Calculations with PET-OMat-S in UPET 0.3.1 serve to find the pressure at which the density of Ge6O (P-31m) equals 6.421 g/cm³ within 0.060 g/cm³. No settings other than 0, 5, 10 and 20 GPa were accessible to the calculations.

The initial run at 0 GPa yields 5.998 g/cm³. The value so far is too low. Since pressure raises the density, the next setting is 10 GPa, which gives 6.747 g/cm³.

By a linear estimate from the last two runs, the target lies at about 5.6 GPa. The nearest setting, 5 GPa, yields 6.413 g/cm³. The search ends at 5 GPa, whose value of 6.413 g/cm³ meets the target, after three runs.